The Drude plasma energy should be 6.21 eV, within 0.20 eV. Candidates: 17 crystals that contain molybdenum, calculated in turn with r2SCAN in the unnamed plane-wave code. The table lists the volume per atom of each candidate, taken from earlier calculations.

```
candidate	structure	volume per atom (Å³)
Cu2RuMo	P4/mmm	13.11
CuPtMo2	Pmm2	14.45
TaMo	P4/mmm	16.73
Ru2WMo	P4/mmm	14.65
Ti2RuMo	P4/mmm	15.04
Ta3Mo2	I4/mmm	16.90
Mo2C	Pnnm	12.39
MoGe	WC type	15.83
TiMoC	P3m1	12.54
AlMoN2	P3m1	11.12
NbWMo2	P4/mmm	16.19
TaMo5	P4/mmm	15.98
WMoSi4	Cmmm	13.39
TiNbMoC2	R3m	12.16
Rh5Mo	P-62m	13.92
TaMo2C2N	P-3m1	10.56
TaMoCN	R3m	10.83
```

For crystals that contain molybdenum, earlier results link volume per atom and Drude plasma energy: where the volume per atom is larger, the Drude plasma energy is mostly higher as well. This sets the order of the search.

1. Run 1, NbWMo2: 7.56 eV.
2. Above target. Next is Ru2WMo, with a smaller volume per atom of 14.65 Å³: 8.70 eV.
3. Ru2WMo does not follow the trend in volume per atom and moves away from the target. Proceeding with the remaining candidates. To bring the value down, Mo2C is chosen for its smaller volume per atom (12.39 Å³). Result: 6.12 eV.

This crystal is the one that was looked for, and the search ends.